Here I looked for the biaxial strain in the (001) plane that gives BiSbTe3 (P2_1/m) a strain normal to the plane of -1.090 %, allowing a deviation of 0.100 %. All runs used PBE+D3(BJ) in VASP. Keep in mind that we can only run the calculations at -1, -0.5, +0.5 and +1 %, so the answer has to be one of those settings.

A first run at +0.5 % gives -0.581 %. The current result is too high, and a crystal that is stretched in a plane usually gets thinner across it. Putting those two together, the next setting to try was +1 %. It gave -1.157 %. Since this is within the tolerance, the search is finished, with two runs in total. An interpolation between the runs puts exactly -1.090 % at about +0.942 %.